Among 14 films that contain gallium, one with an ionisation energy of 5.43 eV, within 0.05 eV, is sought. Each candidate gets its own PBE calculation in Quantum ESPRESSO. Known mean nearest-neighbour distance of the candidates, taken from earlier calculations:

| candidate | crystal structure | film | mean nearest-neighbour distance (Å) |
|---|---|---|---|
| LaGaO3(11-20) | R-3c | 5.6 Å | 2.02 |
| GaAlN2(11-20) | P3m1 | 4.8 Å | 1.85 |
| AlGaSbAs(11-20) | P3m1 | 6.3 Å | 2.54 |
| GaP(110) | zinc blende | 15.6 Å | 2.37 |
| Ga3As2N(100) | Imm2 | 3.8 Å | 2.07 |
| GaBiO3(001) | C2/m | 20.7 Å | 2.05 |
| GaCuS2(11-20) | P3m1 | 5.7 Å | 2.25 |
| GaInO3(0001) | R-3 | 9.5 Å | 2.01 |
| Ga2BiP(11-20) | R3m | 4.2 Å | 2.44 |
| Ga5AsP4(010) | Cm | 5.9 Å | 2.38 |
| Al2GaInN4(100) | I-4 | 11.5 Å | 1.90 |
| Ga3AlN4(010) | Cm | 4.8 Å | 1.87 |
| AlGaO3(11-20) | R3c | 7.4 Å | 1.86 |
| Ga2O3(0001) | R-3c | 4.5 Å | 1.85 |

In films that contain gallium, mean nearest-neighbour distance is a useful guide, since earlier results mostly pair a larger mean nearest-neighbour distance with a lower ionisation energy.

A first calculation for GaCuS2(11-20) gives 5.23 eV. To raise the result, the next crystal has a smaller mean nearest-neighbour distance: Ga3As2N(100), at 2.07 Å. Its calculation gives 5.44 eV. This is the crystal sought, and the search ends.